This report covers a search for the pressure that gives Ti5Te4 (I4/m) a mean nearest-neighbour distance of 2.7625 Å within 0.0030 Å, based on PBE calculations in GPAW. Only 0, 2, 4 and 8 GPa are available as settings for the runs.

The first run, at 2 GPa, gives 2.7815 Å. The result so far is too high, and pressure usually brings the atoms closer together. On that basis the search continues with 4 GPa, which returns 2.7626 Å. The search ends here, since the result is close enough to the target. Total: two runs.